# Selecting a crystal from crystals of four elements by its formation energy

To find the crystal among 9 crystals of four elements whose formation energy is -0.550 eV/atom, within 0.100 eV/atom, the candidates were calculated one by one with SIESTA 5.4.2 at the optB88-vdW level.

The following table summarises the mean nearest-neighbour distance of each candidate as known from earlier calculations.

```
candidate            mean nearest-neighbour distance (Å)
ZrTiNi4Si4 (Cmmm)                                  2.388
MgCdHF3 (Cmcm)                                     1.905
BaCa2Sn3O9 (P4/mmm)                                2.218
ZrVTe2S2 (P-6m2)                                   2.704
K2TaNbO6 (P4/mmm)                                  2.171
ReWTe2S2 (P3m1)                                    2.543
KLaHf2O6 (Pmm2)                                    2.206
ZnHgSeS (R3m)                                      2.465
AlNiIrRu (R3m)                                     2.479
```

Earlier results for crystals of four elements show that those with a larger mean nearest-neighbour distance mostly also have a higher formation energy, and this trend was used to guide the choice of candidates.

The first candidate is ZrTiNi4Si4, whose formation energy comes out as -0.657 eV/atom.

The value is below the target, so the search moves to a candidate with a larger mean nearest-neighbour distance. This is AlNiIrRu, whose mean nearest-neighbour distance is 2.479 Å, and it gives -0.149 eV/atom.

A linear estimate from the last two results places the target near a mean nearest-neighbour distance of 2.407 Å. Among the candidates left, ZnHgSeS is closest at 2.465 Å, and its result is -0.584 eV/atom.

Finally, ZnHgSeS gives -0.584 eV/atom, meeting the target of -0.550 eV/atom after three runs.